In this exercise we ask at which biaxial strain in the (0001) plane the band gap of GaAlP2 (R3m) reaches 0.9 eV, within 0.1 eV. We answer the question with PBE calculations in FLEUR MaX-R8.1. Before these calculations, all structures were relaxed with a different method, PBEsol. Keep in mind that runs are available only at 0, +1.5, +3 and +4.5 %, so the answer has to be one of these values.

As a starting point we take 0 %, and the result is 1.6 eV. Since the first run already sat at an end of the range and came out too high, the search can only move the other way. +3 % gives 1.2 eV. A linear estimate from the last two runs puts the target at roughly +5.2 %. The nearest setting available is +4.5 %, which gives 0.9 eV. Since the value now falls within the tolerance, no further runs are needed, and the search finishes after three runs.